Using GPAW 26.7.0 with PBE, we calculate the longitudinal speed of sound of one candidate at a time until one of the 13 crystals of two elements comes within 0.100 km/s of 4.216 km/s. We do know one thing in advance: the mean atomic mass of each candidate, listed below.

```
candidate     structure  mean atomic mass (u)
FeSe          NiAs type                 67.41
MgS           rock salt                 28.18
InAg3        Cu3Au type                109.61
KH            rock salt                 20.05
K2S        antifluorite                 36.75
BSb            wurtzite                 66.28
NiF2           P4_2/mnm                 32.23
NiB           CsCl type                 34.75
ScCu          CsCl type                 54.25
InBi        zinc blende                161.90
AlAs               Pa-3                 50.95
YBi           rock salt                148.94
GeSn        zinc blende                 95.67
```

Earlier results for crystals of two elements show that those with a higher mean atomic mass mostly have a lower longitudinal speed of sound. We use this to guide the choice.

The search starts at NiB, and the longitudinal speed of sound we obtain is 7.070 km/s. Since we are above the target, we move to a higher mean atomic mass. The candidate is InAg3 (109.61 u), and it gives 3.348 km/s. Drawing a straight line through the two latest results, we expect the target at a mean atomic mass of about 92.15 u. We take GeSn, at 95.67 u, and obtain 3.993 km/s. To bring the result up, we pick a crystal with a lower mean atomic mass, namely BSb at 66.28 u. The calculation gives 5.915 km/s. To bring the result down, we pick a crystal with a higher mean atomic mass, namely FeSe at 67.41 u. The calculation gives 4.258 km/s. So this crystal fits the target within the tolerance, and we stop here.